For TiNiSiGe (Pm) we search for the biaxial strain in the (001) plane that gives a mean nearest-neighbour distance of 2.4051 Å within 0.0010 Å. Each run is a PBEsol calculation in VASP. The setup allows runs at -0.8, 0, +0.8 and +1.6 % and at nothing in between.

Our first setting is +1.6 %. It gives 2.4249 Å. Our last value was too high, and since stretching a crystal usually moves its atoms apart, we know where to look next. The run at 0 % gives 2.4123 Å. Drawing a straight line through the last two points puts the target near -0.91 %. So we go to -0.8 %, which gives 2.4044 Å. That is close enough to 2.4051 Å to count, so the search ends after three runs.